Using PBEsol in GPAW, we search for the biaxial strain in the (001) plane at which the density of BaTaO3 (cubic perovskite) comes to 9.298 g/cm³, allowing a deviation of 0.030 g/cm³. We can run the calculation only at -3, -2, -1 and 0 %.

We begin at 0 % and obtain 8.952 g/cm³. So far the value is too low. Given that stretching a crystal usually lowers its density, the search turns to -2 %, where the calculation yields 9.218 g/cm³. Drawing a straight line through the last two results, we expect the target at about -2.6 %. The nearest setting we can use is -3 %, which yields 9.353 g/cm³. The search ends without a setting inside the tolerance. The results for -3 % and -2 %, which are adjacent, bracket the target 9.298 g/cm³. Of these, -3 % comes closest and gives 9.353 g/cm³. Interpolating linearly between them yields about -2.6 % for the target.

The table that follows records each of these runs, arranged in the order in which they took place.

<table>
<tr><th>strain (%)</th><th>density (g/cm³)</th></tr>
<tr><td>0</td><td>8.952</td></tr>
<tr><td>-2</td><td>9.218</td></tr>
<tr><td>-3</td><td>9.353</td></tr>
</table>